Using VASP 6.6.1 at the r2SCAN level, we searched for the pressure giving Sc2GeTe2Se2 (Imm2) a band gap of 0.18 eV, within 0.01 eV. Relaxation of the structures had been done with PBE ahead of these runs. The settings open to us are limited to 0, 1, 2 and 3 GPa.

The first run, at 1 GPa, gives 0.31 eV. Too high, but a single run gives no direction, so we added a run at 0 GPa. It gives 0.38 eV. Linearly, the target should lie near 2.9 GPa. The closest setting available is 3 GPa, and it gives 0.18 eV. Close enough to 0.18 eV, so the search is complete.